### Picking a crystal from the crystals of space group I4_1/a by its effective hole mass

Target: an effective hole mass of 4.6 mₑ, within 0.1 mₑ, among 8 crystals of space group I4_1/a. Calculations are r2SCAN in VASP, one candidate per run. Listing the minimum direct gap of each candidate, taken from calculations done before:

| candidate | minimum direct gap (eV) |
|---|---|
| KTcS4 | 0.8 |
| AgTcO4 | 1.9 |
| ZnMoO4 | 2.3 |
| ZnAu2O4 | 1.6 |
| SrWO4 | 4.8 |
| Au2PbO4 | 1.1 |
| CaSO4 | 6.9 |
| SrMoS4 | 1.1 |

For crystals of space group I4_1/a, earlier results suggest that when the minimum direct gap is larger, the effective hole mass is mostly larger as well. That guides my next pick.

Candidate 1 is KTcS4. Result: 1.4 mₑ. That falls short, so I went to a larger minimum direct gap with CaSO4 (6.9 eV): 4.6 mₑ. This is within tolerance, so the search ends here after two runs.